# Tuning the density of CdTe (wurtzite) through the share of Cd replaced by Mg

The question here is which share of Cd replaced by Mg brings the density of CdTe (wurtzite) to 5.3 g/cm³ within 0.1 g/cm³, and we address it with PBEsol in VASP. Runs were possible at 0, 25, 50, 75 and 100 % and at no other settings, which limits the question to these points.

The search opens with a run at 100 %, which gives 3.8 g/cm³. With the first run at a limit of the range and its value too low, the search could move in one direction only. It turned next to 50 %, and the result was 4.8 g/cm³. Following a linear estimate of about 25 % from the last two runs, we take the closest available setting, 25 %, which gives 5.3 g/cm³. After three runs, the setting 25 % gives 5.3 g/cm³, which meets the target of 5.3 g/cm³.